At which biaxial strain in the (10-10) plane does the density of HfSiGe4N8 (R3m) reach 7.191 g/cm³, within 0.010 g/cm³? Calculations with r2SCAN in VASP answer this. Runs are possible only at -1.6, -0.8, 0, +0.8 and +1.6 %.

At -0.8 %, the first run yields 7.118 g/cm³. The current value is too low. The next setting follows from physics, because stretching a crystal usually lowers its density. We choose -1.6 %. It yields 7.191 g/cm³. This result meets the target. The search stops after two runs.